Control of the band gap of Si7Ge (Cmm2) by thickness of a hydrogen-capped film with (010) faces

Calculations with HSE06@PBE in GPAW 26.7.0 were used to find the thickness of a hydrogen-capped film with (010) faces at which Si7Ge (Cmm2) has a band gap of 1.32 eV, within 0.03 eV. The crystal structures had been relaxed beforehand with a different method, PBE. No setting other than 4.7, 9.5, 14.2 and 19 Å is accessible to the calculations.

The initial run at 14.2 Å resulted in 1.05 eV.

The result fell short of the target. A second run at 9.5 Å was needed to see which way to move, and it gave 1.31 eV.

This meets the tolerance. In total, the search required two runs.